# Finding the biaxial strain in the (11-20) plane at which Mg2ZnO3 (P-3m1) reaches a wanted band gap

We look for the biaxial strain in the (11-20) plane at which Mg2ZnO3 (P-3m1) has a band gap of 3.10 eV (to within 0.01 eV), using PBEsol+D3 in GPAW 26.7.0. The crystal structures were relaxed beforehand with PBEsol. Runs can be performed at -1, -0.5, 0, +0.5 and +1 %, but not at any intermediate setting.

Starting at 0 %, we obtain 3.07 eV. Too low so far. To see which way to move, we add a run at +1 %, giving 2.92 eV. Wrong direction. A run at -0.5 %, on the opposite side, gives 3.11 eV. This is within the tolerance, so the search ends here after three runs.